We look for the pressure at which Al2CoNi (P2_1) has a volume per atom of 11.322 Å³ (to within 0.030 Å³), using r2SCAN in VASP. Runs can be performed at 0, 3, 6 and 9 GPa, but not at any intermediate setting.

Our first run is at 0 GPa and gives 11.871 Å³. Given that pressure lowers the volume per atom, we step from a result that is too high to 6 GPa. There we find 11.498 Å³. Drawing a straight line through the latest two points puts the target near 8.8 GPa. At 9 GPa, the closest setting, the result is 11.332 Å³. That result meets the target of 11.322 Å³ within the tolerance, and we stop after three runs.

The runs are gathered in the table that follows, in the order they were performed.

```
pressure (GPa)	volume per atom (Å³)
0	11.871
6	11.498
9	11.332
```